### Mean nearest-neighbour distance of CoPd (R-3m) as a function of strain along [0001] under uniaxial stress

We want the strain along [0001] under uniaxial stress that brings the mean nearest-neighbour distance of CoPd (R-3m) to 2.6088 Å. A deviation of up to 0.0010 Å is accepted. The runs use MEAM, in LAMMPS. Only a fixed set of settings is allowed: -1.5, -1, -0.5 and 0 %.

To begin, we take -1.5 %. This yields 2.5990 Å. The result so far is too low. Physics gives a guide here: stretching a crystal usually moves its atoms apart. Following it, we choose -1 % and obtain 2.6051 Å. A straight line through the last two runs reaches the target at about -0.70 %. The nearest setting available is -0.5 %. It gives 2.6113 Å. The target of 2.6088 Å lies between the results for -1 % and -0.5 %. These are neighbouring settings. Neither result is within the tolerance. The closest is -0.5 %, at 2.6113 Å. A straight line between the two reaches the target at about -0.70 %.